Find the pressure for which the volume per atom of Si3N4 (I-43d) is 9.21 Å³, to within 0.02 Å³. The volume per atom comes from PBEsol calculations in Quantum ESPRESSO 7.5. The available settings are 0, 3, 6 and 12 GPa. There are no runs at any other setting.

At 0 GPa, the result is 9.62 Å³. The value so far is too high. Since pressure lowers the volume per atom, the next setting to try is 6 GPa, on the side that this points to. It gives 9.41 Å³. A linear estimate from the last two runs gives about 11.7 GPa. The closest available setting is 12 GPa, and it gives 9.21 Å³. That is close enough to 9.21 Å³, within the tolerance, so the search ends after three runs.